Locating a crystal with a specified effective electron mass among crystals of four elements

To find a crystal among 10 crystals of four elements with an effective electron mass of 0.225 mₑ, within 0.020 mₑ, the candidates were calculated one by one with r2SCAN+D3(BJ), using VASP. Prior to these calculations, PBEsol had been used to relax the crystal structures. Before the search, the band gap of every candidate was available from earlier work, and these values were tabulated as follows.

| candidate | band gap (eV) |
|---|---|
| La3Al3N2O6 (Cm) | 2.9 |
| NaZnHBr2 (Pmmm) | 2.1 |
| AlBAsN (Pmc2_1) | 0.4 |
| SiGeP2O (Cc) | 1.3 |
| Al5GaSb2As4 (P3m1) | 0.6 |
| Al2In3SbAs4 (Cm) | 0.8 |
| Al2GaInSe6 (R3) | 0.8 |
| Mg2SiGeO6 (R3) | 5.5 |
| Cs2SnPbCl6 (P4/mmm) | 1.4 |
| SiGe4SnN8 (C2/m) | 2.0 |

In selecting candidates, I relied on the trend found earlier for crystals of four elements: those with a larger band gap mostly showed a larger effective electron mass. First, Mg2SiGeO6 was calculated, with a result of 0.422 mₑ. This was too high, so a crystal with a smaller band gap was tried next: La3Al3N2O6, with a band gap of 2.9 eV. It gave 0.498 mₑ. The result for La3Al3N2O6 moved away from the target, against the rule of thumb, which showed that the band gap was not all that mattered. The search was continued. To bring the value down, the search moved to a smaller band gap: Al2GaInSe6, with 0.8 eV, gave 0.082 mₑ. A straight line through the last two results placed the target at a band gap of about 1.5 eV. Of the remaining candidates, Cs2SnPbCl6 came nearest, with 1.4 eV, and gave 0.223 mₑ. It was thus the crystal the search had aimed at, and no further candidates were examined.